Out of 15 crystals that contain gallium, we wanted the one whose minimum direct gap is 2.036 eV, give or take 0.080 eV. Each candidate was calculated in turn with r2SCAN, using GPAW 26.7.0.

Here is the volume per atom of each candidate, taken from earlier calculations:

```
candidate	structure	volume per atom (Å³)
GaBP2	P3m1	15.996
MgGa2O4	spinel	10.478
GaN	wurtzite	11.682
AlGaSbP	P3m1	24.461
AlGa3P4	P-43m	20.569
Ga2AsP	R3m	21.692
Al2GaAs3	Imm2	22.933
Ga4SbAs3	Pmm2	24.264
Ga2Te5	I4/m	32.447
Ga3As2P	P3m1	22.091
Li2Ga2TeSe3	C2	24.964
YGa7P8	P3m1	21.713
AlGaIn2Sb4	P-4m2	31.835
Ga2In6Te7S	Amm2	30.996
Al3Ga3As5P	P3m1	22.508
```

Among crystals that contain gallium, a larger volume per atom has mostly gone with a smaller minimum direct gap in earlier results. I used that to guide the choice.

For the first run I took Al3Ga3As5P, and the result is 1.532 eV. The result is below the target. I therefore moved to a crystal with a smaller volume per atom, namely AlGa3P4 (20.569 Å³), which gives 1.997 eV. This crystal is the answer, since its result is within the tolerance of the target.